Among 12 crystals that contain iridium, one is sought with a density of states near the Fermi level of 0.515 states/eV per atom, within 0.030 states/eV per atom. Since each density of states near the Fermi level must be calculated with r2SCAN in GPAW, the candidates are taken one by one. The mean nearest-neighbour distance of each candidate is known from earlier calculations and is listed in the following table.

| candidate | mean nearest-neighbour distance (Å) |
|---|---|
| IrRu (P4/mmm) | 2.70 |
| Al2Ir (I4/mmm) | 2.63 |
| CoCuAgIr (P3m1) | 2.62 |
| NbIr (P4/mmm) | 2.80 |
| NiIrSi4 (P4/mmm) | 2.37 |
| InIrAs (half-Heusler) | 2.68 |
| Ga4CoIr3 (Im-3m) | 2.60 |
| Rh2IrSn (I4/mmm) | 2.77 |
| Ba2IrO4 (I4/mmm) | 2.22 |
| NiPtIr2 (Pmmm) | 2.62 |
| HfTiIr6 (Fm-3m) | 2.76 |
| Al3Cu3Ir2 (P3m1) | 2.47 |

Among crystals that contain iridium, a larger mean nearest-neighbour distance has mostly been found together with a higher density of states near the Fermi level in earlier results. The search makes use of this. The first candidate is Ga4CoIr3, and its density of states near the Fermi level comes out as 0.272 states/eV per atom. The result falls short of the target. The next candidate therefore has a larger mean nearest-neighbour distance: IrRu (2.70 Å), which gives 0.885 states/eV per atom. A straight line through the last two results puts the target at a mean nearest-neighbour distance of about 2.64 Å. Of the remaining candidates, Al2Ir comes nearest (2.63 Å), and it gives 0.310 states/eV per atom. Since the value lies below the target, InIrAs follows, with its larger mean nearest-neighbour distance of 2.68 Å. It yields 0.496 states/eV per atom. This agrees with the target of 0.515 states/eV per atom within the tolerance, which identifies the crystal sought after four runs.